The in-plane stress of TiNbW2S8 (P3m1) as a function of biaxial strain in the (0001) plane

The aim is to find the biaxial strain in the (0001) plane that brings the in-plane stress of TiNbW2S8 (P3m1) to −3.0 GPa, to within 0.5 GPa. Calculations use PBE+D3(BJ) in VASP. Only the settings -2, -1, +1 and +2 % are available for runs.

First, at +2 %: 4.9 GPa. So far the result is too high. Given that more stretching needs more tensile stress, −1 % is the natural next step, and it gives −2.7 GPa. Since this falls within the tolerance, no further run is needed.